**Finding a given maximum atomic spin moment within crystals of space group I-4m2**

Among 15 crystals of space group I-4m2, one with a maximum atomic spin moment of 3.010 μB, within 0.100 μB, is sought. Each candidate gets a separate PBEsol calculation in Quantum ESPRESSO.

Earlier calculations provide these mean nearest-neighbour distances for the candidates:

```json
[
  {"candidate": "TlFeNiS2", "mean nearest-neighbour distance (Å)": 2.42},
  {"candidate": "RbMnTe2", "mean nearest-neighbour distance (Å)": 2.88},
  {"candidate": "Co2PtIr", "mean nearest-neighbour distance (Å)": 2.60},
  {"candidate": "MnPtSb", "mean nearest-neighbour distance (Å)": 2.67},
  {"candidate": "TiNbO4", "mean nearest-neighbour distance (Å)": 1.99},
  {"candidate": "CaCoNiP2", "mean nearest-neighbour distance (Å)": 2.38},
  {"candidate": "TaVO4", "mean nearest-neighbour distance (Å)": 1.97},
  {"candidate": "NbVO4", "mean nearest-neighbour distance (Å)": 1.97},
  {"candidate": "BaCoNiAs2", "mean nearest-neighbour distance (Å)": 2.53},
  {"candidate": "NbCrO4", "mean nearest-neighbour distance (Å)": 1.98},
  {"candidate": "FeCoPt2", "mean nearest-neighbour distance (Å)": 2.64},
  {"candidate": "CaCoAgAs2", "mean nearest-neighbour distance (Å)": 2.63},
  {"candidate": "MnTe", "mean nearest-neighbour distance (Å)": 2.67},
  {"candidate": "CoNiPt2", "mean nearest-neighbour distance (Å)": 2.61},
  {"candidate": "CoNiCu2", "mean nearest-neighbour distance (Å)": 2.48}
]
```

The choice draws on earlier results for crystals of space group I-4m2: there, a larger mean nearest-neighbour distance usually comes with a larger maximum atomic spin moment.

The search starts with TlFeNiS2, which gives 1.622 μB. Since the result lies below the target, MnPtSb comes next, with a larger mean nearest-neighbour distance of 2.67 Å. Its value is 3.883 μB. A straight line through the last two results puts the target at a mean nearest-neighbour distance of about 2.57 Å. Of the remaining candidates, Co2PtIr comes nearest, at 2.60 Å, and gives 1.605 μB. Drawing a straight line through the two latest points gives a mean nearest-neighbour distance near 2.64 Å, so FeCoPt2 (2.64 Å) is next. It gives 2.949 μB. That matches the target of 3.010 μB, so this is the crystal sought. The search ends after four runs.